The target was a Debye temperature of 219.71 K, within 20.00 K, and the candidates were 11 crystals of space group Pm-3m. I calculated them one at a time with HSE06 in the unnamed code. Here is the mean atomic mass for each candidate, which was known beforehand.

```
candidate  mean atomic mass (u)
Y3GaO                      70.5
Ta3NbB4                    84.9
La3YO                     104.3
Sc3CuO                     42.9
HfNb3CN3                   63.9
Cd3PbSe4                  107.5
La3ScO                     95.5
Y3InO                      79.5
HfV3C4                     47.4
Y3MgO                      61.4
Y3AlO                      61.9
```

Earlier results for crystals of space group Pm-3m showed that those with a higher mean atomic mass mostly had a lower Debye temperature, so I used that to guide the choice. My first pick was Y3InO, with a result of 336.60 K. Too high, so I moved to a higher mean atomic mass and tried La3ScO, whose mean atomic mass is 95.5 u. The result was 255.28 K. A straight line through the last two results put the target at a mean atomic mass of about 102.5 u. Of the crystals left, La3YO came nearest (104.3 u), and it gave 231.35 K. Since that was close enough to 219.71 K, this crystal was the one sought.